### BaSrTi2O6 (Amm2): finding the biaxial strain in the (001) plane that gives a wanted strain normal to the plane

At what biaxial strain in the (001) plane does the strain normal to the plane of BaSrTi2O6 (Amm2) reach −0.652 %, within 0.100 %? Calculations with PBEsol in the unnamed plane-wave code were used to find out. Calculations are available only at the following settings: -2.4, -1.2, +1.2 and +2.4 %.

The first run, at +2.4 %, gives −1.228 %.

The value so far is too low. Since a crystal that is stretched in a plane usually gets thinner across it, the next setting to try is +1.2 %, which gives −0.650 %.

That meets the target within the tolerance, which ends the search after two runs.